## Matching a specified band gap among crystals that contain hafnium

Objective: identify which of 10 crystals that contain hafnium has a band gap of 4.252 eV, within 0.200 eV. The band gap is calculated for one candidate at a time with LDA in Quantum ESPRESSO 7.5. Structures used in these calculations had been relaxed with PBE. Candidates and their known mean atomic mass:

<table>
<tr><th>candidate</th><th>mean atomic mass (u)</th></tr>
<tr><td>HfNb2CN2 (I4mm)</td><td>67.39</td></tr>
<tr><td>Ba2Hf3PbO9 (P4/mmm)</td><td>77.42</td></tr>
<tr><td>HfZnO3 (R3c)</td><td>58.37</td></tr>
<tr><td>HfGeO4 (P2_1)</td><td>52.52</td></tr>
<tr><td>SrCaHf2O4F4 (Pm)</td><td>52.06</td></tr>
<tr><td>Hf2NiRu (P4/mmm)</td><td>129.19</td></tr>
<tr><td>HfO2 (I4_1/amd)</td><td>70.16</td></tr>
<tr><td>Hf2TiN3 (P2/m)</td><td>74.48</td></tr>
<tr><td>Hf4SeS7 (R3m)</td><td>84.78</td></tr>
<tr><td>Hf3TiO8 (C2/m)</td><td>59.28</td></tr>
</table>

Selection rule, valid for crystals that contain hafnium: a higher mean atomic mass mostly indicates a smaller band gap, according to earlier results.

The first candidate is Ba2Hf3PbO9. Its band gap is 3.270 eV. Below target. Selecting a lower mean atomic mass: HfNb2CN2, mean atomic mass 67.39 u, result 0.000 eV. The outcome for HfNb2CN2 does not follow the rule of thumb, so mean atomic mass cannot be the only relevant quantity. The search continues with the remaining candidates. To raise the result, SrCaHf2O4F4 is chosen, whose mean atomic mass is lower (52.06 u). Its value is 4.500 eV. The two most recent results, on a straight line, reach the target at a mean atomic mass of approximately 52.90 u. Calculated next: HfGeO4 (52.52 u), with 4.418 eV. This is the crystal that was looked for. No further candidates are examined.